The task is to find the pressure at which YSc2InN4 (P4mm) has a lattice parameter a of 3.2862 Å, within 0.0020 Å. I use PBE calculations in ABINIT for it. Keep in mind that the setup allows 0, 2.5, 5 and 7.5 GPa and nothing else.

The first result, at 0 GPa, is 3.3017 Å. So far the value comes out too high. I choose 2.5 GPa next because pressure usually shortens the lattice parameters, and it gives 3.2875 Å. This lies within the tolerance, so I stop the search.